Which of 9 films with (101) faces that contain phosphorus has a work function of 3.564 eV, within 0.030 eV? We calculated the work function with PBEsol in Quantum ESPRESSO, one candidate at a time.

For each candidate, the mean nearest-neighbour distance is known from earlier calculations, as shown in the following table.

```
candidate         crystal structure                    film  mean nearest-neighbour distance (Å)
SrCo2P2(101)                 I4/mmm                  10.6 Å                                 2.33
Ca3Co6As4P2(101)                  –  11 Å, P at the surface                                 2.35
Zr4AuP(101)                  P4/mcc                   6.2 Å                                 2.66
BaMn2AsP(101)                     –  7 Å, As at the surface                                 2.45
BaMn2SbP(101)                     –  7 Å, Sb at the surface                                 2.48
TaP4(101)                    P4/mmm                  10.8 Å                                 2.25
LaRu2P2(101)                 I4/mmm                   7.5 Å                                 2.45
BaRu2P2(101)                 I4/mmm                   7.6 Å                                 2.49
BaMn2P2(101)                      –   7 Å, P at the surface                                 2.42
```

The choice of candidates followed a trend from earlier results for films with (101) faces that contain phosphorus. In these, the work function mostly falls as the mean nearest-neighbour distance rises.

The first candidate is BaMn2AsP(101). Its work function is 4.088 eV.

The result exceeds the target. Zr4AuP(101), with its larger mean nearest-neighbour distance of 2.66 Å, gives 3.580 eV.

This is the crystal that was sought.